Adjusting the biaxial strain in the (001) plane to set the density of ZrW2MoN4 (P2/m)

The question here is which biaxial strain in the (001) plane brings the density of ZrW2MoN4 (P2/m) to 12.42 g/cm³ within 0.03 g/cm³, and we address it with PBEsol in VASP. Only the settings -3, -2, -1 and 0 % were available for the calculations, and any answer must be drawn from them.

A first calculation at 0 % gives 12.24 g/cm³. The value so far was too low. Because stretching a crystal usually lowers its density, the next run used -1 %, which gave 12.43 g/cm³. The result falls within the tolerance, which ends the search after two runs. An interpolation between the runs places an exact value of 12.42 g/cm³ at roughly -0.95 %.